For InN (zinc blende) we are looking for the share of In replaced by Al that gives a volume per atom of 12.767 Å³, with a tolerance of 0.300 Å³. The calculations use r2SCAN in the unnamed plane-wave code. Keep in mind that runs are possible only at 0, 25, 50, 75 and 100 %, and at no other setting.

The first run is at 75 %, and it gives 11.568 Å³.

The result is too low, and we need a second point to know which way to move. At 50 % we get 12.784 Å³.

That is within the tolerance, and the search stops after two runs.

Between the runs, we can interpolate: exactly 12.767 Å³ would come at about 50.3 %.